A target maximum zone-centre phonon frequency without LO shift among crystals of four elements

This search runs through 16 crystals of four elements, one calculation at a time, until one has a maximum zone-centre phonon frequency without LO shift of 376 cm⁻¹, within 30 cm⁻¹. All calculations use PET-OMat-S+D3(BJ) in UPET 0.3.1. The mean atomic mass of every candidate is already known and is listed in the table below.

```
candidate    structure  mean atomic mass (u)
ScSb3Te4Se2        R3m                107.86
Cd4Te2SeS           Pm                101.98
ZnBe3Te2S2         R3m                 51.47
AlB5Sb3N3           C2                 40.69
ZrSiGeN4            Cm                 35.42
Y6ScGaN8          C2/m                 47.51
Sc6AlInN8         Pmmm                 32.72
In7Sb3As3P          P1                101.77
Sc5AlGaN7           Cm                 29.97
ScInTeSe2          R3m                 89.06
Mg3HgSeS3           Pm                 56.08
CdCu2SnTe4       I-42m                108.58
AlGa2In3Sb6       P3m1                103.45
Al3Ga3As5P        P3m1                 57.97
ScGaInN3          P3m1                 45.25
Hf2Sn2SeS7        P3m1                 74.82
```

For crystals of four elements, earlier results suggest a useful rule: where the mean atomic mass is higher, the maximum zone-centre phonon frequency without LO shift is mostly lower. This helps decide which candidate to try. For ZrSiGeN4, tried first, the maximum zone-centre phonon frequency without LO shift is 963 cm⁻¹. This is too high, so the next candidate should have a higher mean atomic mass: ScInTeSe2, with 89.06 u. It gives 246 cm⁻¹. Joining the last two results with a straight line points to a mean atomic mass near 79.33 u. The closest remaining candidate is Hf2Sn2SeS7, at 74.82 u, which yields 356 cm⁻¹. This is close enough to the target of 376 cm⁻¹, so this crystal is the one the search was looking for, found after three runs.